We look for the biaxial strain in the (100) plane at which the density of Ge2Sb2Te5 (Cm) reaches 5.820 g/cm³ within 0.010 g/cm³, and answer this with r2SCAN calculations in VASP 6.6.1. Calculations are possible at 0, +1.2, +2.4 and +3.6 % and at no intermediate or further settings.

The first run, at +3.6 %, gives 5.705 g/cm³. The value so far is too low. Since stretching a crystal usually lowers its density, the next run moves to +1.2 %, which gives 5.848 g/cm³. The runs at +1.2 % and +3.6 % enclose the target. A run at +2.4 %, between them, yields 5.817 g/cm³. This lies within the tolerance of the target, so the search ends.